### Adjusting biaxial strain in the (0001) plane to reach a set maximum zone-centre phonon frequency without LO shift for LiInTe2 (P3m1)

This report covers a search for the biaxial strain in the (0001) plane that gives LiInTe2 (P3m1) a maximum zone-centre phonon frequency without LO shift of 360.50 cm⁻¹ within 1.00 cm⁻¹, based on PBEsol calculations in VASP. Only 0, +0.75, +1.5 and +2.25 % are available as settings for the runs.

At 0 %, the first calculation yields 368.99 cm⁻¹. With +0.75 %, the next run gives 360.73 cm⁻¹. This follows from the first run, which used the outermost setting and returned a value that was too high, so only one side of the range was left to search. This agrees with the target within tolerance, which ends the search.